Search among 9 films that contain arsenic for an ionisation energy of 6.05 eV, within 0.04 eV. Method: HSE06@PBE in GPAW, one candidate per run. Before these calculations, all structures had been relaxed with LDA.

Earlier calculations give the following values of band gap for the candidates.

```
candidate             crystal structure                    film  band gap (eV)
GaAlAs2(010)                         Cm                   4.0 Å          2.624
Ga3AsP2(100)                      I-4m2                   7.7 Å          1.728
Ga2SbAs(110)                          –  9 Å, As at the surface          1.134
NaYAsBr(11-20)                      R3m                   8.2 Å          2.356
Al3AsP2(100)                       Imm2                   3.9 Å          2.998
Al2Ga2In2As5N(11-20)                  –   8 Å, N at the surface          1.551
Al2Ga2In2As5P(11-20)                  –   8 Å, P at the surface          1.737
GaBSbAs(11-20)                      R3m                   7.6 Å          1.145
AlGaInAs3(11-20)                   P3m1                   8.1 Å          1.688
```

For films that contain arsenic, earlier results indicate that band gaps and ionisation energies mostly rise together. Candidates are chosen accordingly. The first candidate is Al2Ga2In2As5P(11-20), with an ionisation energy of 5.55 eV. Below target. NaYAsBr(11-20), whose band gap is larger at 2.356 eV, gives 4.64 eV. Against the rule of thumb, NaYAsBr(11-20) lies further from the target. So band gap does not decide alone. The search goes on. With the value below the target, Al3AsP2(100) is tried next for its larger band gap of 2.998 eV. The result is 6.39 eV. Above target. GaAlAs2(010), whose band gap is smaller at 2.624 eV, gives 6.06 eV. This crystal matches the target of 6.05 eV. The search ends after four runs.